I want to find the pressure at which the density of Sr3SbN (Pm-3m) reaches 5.00 g/cm³, within 0.01 g/cm³, using PBEsol calculations in Quantum ESPRESSO 7.5. For this, I am restricted to runs at 0, 1, 2 and 3 GPa.

At 3 GPa the result is 5.16 g/cm³. So far the result is too high. I know that pressure raises the density, so the next setting to try was 2 GPa. It gave 5.08 g/cm³. The last two runs, joined by a straight line, point to about 1.0 GPa. The closest I can take is 1 GPa, which gives 4.99 g/cm³. Close enough to 5.00 g/cm³. Search done.